### The formation energy of crystals that contain cadmium and the search for a given value

Using PBEsol in VASP 6.6.1, I calculated the formation energy for one candidate at a time, to find which of 15 crystals that contain cadmium reaches -1.3246 eV/atom within 0.0600 eV/atom.

Each candidate's mean atomic mass, known in advance, is given below:

| candidate | structure | mean atomic mass (u) |
|---|---|---|
| Zn3CdO4 | Pm | 47 |
| Cd2AsH | P4/mmm | 75 |
| CaMg3CdO5 | Imm2 | 31 |
| MgCd4O5 | I-4m2 | 55 |
| CdSiSb2 | I-42d | 96 |
| Cd5Se4S | R-3m | 91 |
| MnCdAg2Cl6 | R3 | 60 |
| Cd2Os2O7 | Fd-3m | 65 |
| Mg3CdH8 | Cmmm | 16 |
| CsCd4P3 | P4/mmm | 84 |
| Mg4Cd4Te5Se3 | Pm | 89 |
| CdPbTeS | P3m1 | 120 |
| Cd4TeSe3 | Pm-3m | 102 |
| CdAg2Au | P-3m1 | 131 |
| Zn2CdHg2PbS6 | P1 | 87 |

In earlier results for crystals that contain cadmium, the mean atomic masses and formation energies mostly rise together, a higher mean atomic mass going with a higher formation energy. I used this when choosing among the candidates.

I began with Zn2CdHg2PbS6, whose formation energy came out as -0.4039 eV/atom.

To bring the value down, the next crystal needed a lower mean atomic mass. I took Zn3CdO4, with 47 u, and the result was -1.3487 eV/atom.

That result identifies the crystal I was looking for, and no further candidates were examined.